### Searching crystals with the rock-salt structure for a given volume per atom

Problem: from 12 crystals with the rock-salt structure, find a crystal with a volume per atom of 17.12 Å³ (tolerance 0.60 Å³). The volume per atom is computed with BLYP+D3(BJ) in VASP 6.6.1 for one candidate at a time. The search is guided by the mean atomic mass, which is known for all candidates:

| candidate | mean atomic mass (u) |
|---|---|
| TiC | 29.9 |
| LiCl | 21.2 |
| SnTe | 123.2 |
| EuS | 92.0 |
| NiO | 37.3 |
| MgO | 20.2 |
| CdSe | 95.7 |
| WC | 97.9 |
| SrO | 51.8 |
| ZrC | 51.6 |
| ZrS | 61.6 |
| CaO | 28.0 |

Earlier results for crystals with the rock-salt structure show that those with a higher mean atomic mass mostly have a larger volume per atom. This guides the choice of candidates. For NiO, chosen first, the result is 9.31 Å³. This is too low, so a crystal with a higher mean atomic mass is taken next: ZrS, with 61.6 u. It gives 17.41 Å³. The search ends here after two runs: this crystal meets the target.